## Determination of the biaxial strain in the (0001) plane giving a set volume per atom for LaPt5 (P6/mmm)

We seek the biaxial strain in the (0001) plane that brings the volume per atom of LaPt5 (P6/mmm) to 19.149 Å³, within 0.070 Å³, using SevenNet-l3i5 calculations in SevenNet. Restriction: the setting is limited to -3, -1.5, 0, +1.5 and +3 %.

At -1.5 %, the first run gives 18.764 Å³. It is known that stretching a crystal usually gives it more volume. With the value too low, the search moves to 0 %, which gives 19.114 Å³. The target is 19.149 Å³, and this result is within the tolerance. Total: two runs.